We look for the pressure that gives ZrTiN2 (R-3m) a lattice parameter c of 15.1526 Å, within 0.0200 Å. Each run is a PBE calculation in Quantum ESPRESSO. Runs were possible at a fixed set of settings only. These were 0, 5, 10 and 20 GPa.

The search begins at 5 GPa, with a result of 15.1975 Å.

It is known that pressure usually shortens the lattice parameters. With the value too high, the search turns to 20 GPa. The result there is 14.9703 Å.

A linear estimate puts the target at roughly 8.0 GPa. We try 10 GPa, the nearest setting, and get 15.1159 Å.

No setting hits the target. 5 GPa and 10 GPa sit next to each other, and their results bracket 15.1526 Å. Both miss by more than the tolerance allows. 10 GPa comes closest, at 15.1159 Å. Drawing a straight line between them puts the target near 7.8 GPa.